## Matching a desired formation energy within a set of crystals of four elements

Our question is which of 10 crystals of four elements has a formation energy equal to -1.1663 eV/atom, within a tolerance of 0.1000 eV/atom. We answer it by calculating one candidate at a time, with PBE in Quantum ESPRESSO.

The following table gives the mean nearest-neighbour distance for every candidate. These values were obtained in earlier calculations.

```
candidate,structure,mean nearest-neighbour distance (Å)
CaTi2PbO6,P4/mmm,2.111
ZrNb2CN2,P-3m1,2.238
In4SbAsP2,Pmm2,2.656
Mg2Cd2AgAu,P-6m2,2.843
MgSc2SiO6,P-6m2,1.887
LiZn2InSe4,I-42m,2.515
MnFeNi3Pt3,P-4m2,2.601
Li2TaPO6,R3,1.803
NaTi2BiO6,P4mm,1.958
MgZn3CdSe5,R3m,2.515
```

It helps to know a trend seen in earlier results for crystals of four elements: a larger mean nearest-neighbour distance usually comes with a higher formation energy. We rely on this trend when picking candidates.

To begin with, we calculate MgZn3CdSe5 and find a formation energy of -0.7787 eV/atom. The result lies above the target. We therefore turn to ZrNb2CN2, which has a smaller mean nearest-neighbour distance of 2.238 Å, and obtain -1.1409 eV/atom. This is the crystal we were looking for, and the search ends here after two runs.